The pressure at which the lattice parameter c of Ga2SbAs (R3m) reaches 20.41 Å, within 0.03 Å, is sought here by calculations with PBE in VASP 6.6.1. The settings considered here are restricted to 0, 1.5, 3, 4.5 and 6 GPa.

The search is begun at 4.5 GPa, where 20.27 Å is found.

It is known that pressure usually shortens the lattice parameters. With the current value too low, the calculation was therefore repeated at 3 GPa, which yielded 20.41 Å.

The target is thus reached within the tolerance, and the search was completed after two runs.